### The effective electron mass of crystals of space group Cm that contain sulfur: a targeted screening

The task is to find, among 13 crystals of space group Cm that contain sulfur, a crystal with an effective electron mass of 1.490 mₑ to within 0.030 mₑ. Each candidate is calculated in turn with PBE in the unnamed code. The table below gives the band gap of each candidate, taken from earlier calculations.

| candidate | band gap (eV) |
|---|---|
| MgZn5S6 | 2.20 |
| Mg2ZnCdS4 | 2.24 |
| Zn4Cd4Te7S | 0.47 |
| LaTa2AlS8 | 0.97 |
| Mg3Zn2HgSe2S4 | 1.27 |
| AlGaIn2S6 | 1.15 |
| Zn3PbTe2SeS | 0.87 |
| Zn3CdTe2SeS | 0.66 |
| Zn3Cd2Se2S3 | 1.16 |
| Zn4Te2SeS | 0.93 |
| Zn3HgTe2SeS | 0.34 |
| Na4SiGeS6 | 2.31 |
| Cd5Se2S3 | 0.74 |

Since earlier results for crystals of space group Cm that contain sulfur show a larger band gap mostly accompanying a larger effective electron mass, the search among them relied on this tendency. The search starts with Mg2ZnCdS4, for which the effective electron mass is 0.215 mₑ. To raise the result, we choose a crystal with a larger band gap, Na4SiGeS6 at 2.31 eV, which gives 1.481 mₑ. This crystal therefore meets the target of 1.490 mₑ, which completes the search after two runs.